Question: which of 12 crystals of the CsCl type has a density of 5.87 g/cm³, within 0.30 g/cm³? The density is calculated with PBEsol in VASP 6.6.1, one candidate at a time. The table lists the mean atomic mass of all candidates, known beforehand.

| candidate | mean atomic mass (u) |
|---|---|
| NbAs | 84 |
| NaH | 12 |
| BAs | 43 |
| CaSe | 60 |
| RhTe | 115 |
| MnPd | 81 |
| CsI | 130 |
| BBi | 110 |
| CdTe | 120 |
| LuPd | 141 |
| MgO | 20 |
| LiW | 95 |

For crystals of the CsCl type, mean atomic mass and density mostly rise together: a higher mean atomic mass, a higher density. This guides which candidate comes next.

Starting with LiW gives a density of 12.36 g/cm³. The result is above the target. MgO has a lower mean atomic mass (20 u) and is tried next. It gives 3.69 g/cm³. A straight line through the last two results puts the target at a mean atomic mass of about 39 u. Of the candidates left, BAs comes nearest, with 43 u. It gives 5.82 g/cm³. This crystal meets the target. Done.